The runs below seek the biaxial strain in the (111) plane at which CdTe (zinc blende) has an in-plane stress of 0.65 GPa, within 0.10 GPa. All of them were carried out with PBEsol in Quantum ESPRESSO 7.5. The settings available for runs are -2, -1, +1 and +2 %, and each run uses exactly one of them.

The initial run is made at -2 % and gives -1.51 GPa.

The result up to here was too low. Given that more stretching needs more tensile stress, the appropriate next setting was +1 %, and it gave 0.71 GPa.

As this lies within the tolerance of the target, the search ended at this point.

If the runs are interpolated, exactly 0.65 GPa is expected at about +0.92 %.